## Finding the strain along [0001] under uniaxial stress that gives Bi2Te3 (R-3m) a chosen band gap

Using LDA in CP2K, we vary the strain along [0001] under uniaxial stress for Bi2Te3 (R-3m) until its band gap comes to 0.18 eV, within 0.01 eV. We can run the calculations at 0, +0.8, +1.6 and +2.4 %, and at no other settings.

The search begins with a run at +2.4 %, which gives 0.26 eV.

Since the first run already used a setting at the edge of the range and gave too high a value, only one direction is left. The run with +0.8 % gives 0.19 eV.

That is close enough to the target of 0.18 eV, and the search stops.